The search covers 11 crystals that contain aluminium for an effective hole mass of 0.27 mₑ, within 0.02 mₑ. Each candidate is run separately with MS2 in GPAW. Before these calculations, the crystal structures had been relaxed with PBE. The minimum direct gap of every candidate is known from earlier calculations and listed below.

\begin{tabular}{lr}
\hline
candidate & minimum direct gap (eV) \\
\hline
AlIn2As2P (Cm) & 0.89 \\
Al3BAs2P2 (Pmm2) & 1.17 \\
YAlN2 (R3m) & 2.54 \\
GaAlSb2 (Pmc2\_1) & 0.73 \\
Al3As2P (P3m1) & 2.59 \\
AlGa5As3P3 (Pm) & 1.46 \\
Al4As3P (Amm2) & 1.80 \\
AlN (wurtzite) & 4.41 \\
AlGaInP3 (Imm2) & 1.85 \\
AlGa2BAs4 (Pm) & 1.01 \\
AlGa6As5P2 (Cm) & 1.22 \\
\hline
\end{tabular}

The choice is guided by earlier results for crystals that contain aluminium: a larger minimum direct gap has mostly come with a larger effective hole mass.

The first candidate, AlN, gives 0.65 mₑ. This is too high. The next candidate should have a smaller minimum direct gap. Al3As2P, at 2.59 eV, gives 0.35 mₑ. The linear estimate from the last two results is a minimum direct gap of about 2.10 eV. The closest remaining candidate is AlGaInP3, at 1.85 eV: 0.27 mₑ. The result meets the target of 0.27 mₑ, which ends the search with this crystal.